Objective: identify which of 11 crystals of space group I4/mmm has a c-axis phonon-limited resistivity at 300 K of 19 μΩ cm, within 1 μΩ cm. The c-axis phonon-limited resistivity at 300 K is calculated for one candidate at a time with r2SCAN in the unnamed code.

Earlier calculations give the following values of Fermi velocity for the candidates.

| candidate | mean Fermi velocity (×10⁵ m/s) |
|---|---|
| TiMo2 | 4.9 |
| CuAg3 | 13.0 |
| TaAs2 | 9.3 |
| TaNi3 | 4.5 |
| VW2 | 6.9 |
| TiTaAl2 | 4.8 |
| CuPt3 | 2.7 |
| TaMo2 | 8.1 |
| V2Sn | 3.4 |
| CuAg2 | 10.9 |
| VNi3 | 2.9 |

In earlier results for crystals of space group I4/mmm, crystals with a higher Fermi velocity mostly had a lower c-axis phonon-limited resistivity at 300 K, and this is used to direct the search. Run 1, TaMo2: 5 μΩ cm. Below target. Selecting a lower Fermi velocity: V2Sn, Fermi velocity 3.4 ×10⁵ m/s, result 30 μΩ cm. A straight line through the last two results puts the target at a Fermi velocity of about 5.5 ×10⁵ m/s. Of the remaining candidates, TiMo2 (4.9 ×10⁵ m/s) comes nearest. It gives 19 μΩ cm. With 19 μΩ cm, TiMo2 fulfils the condition, and the search ends after three runs.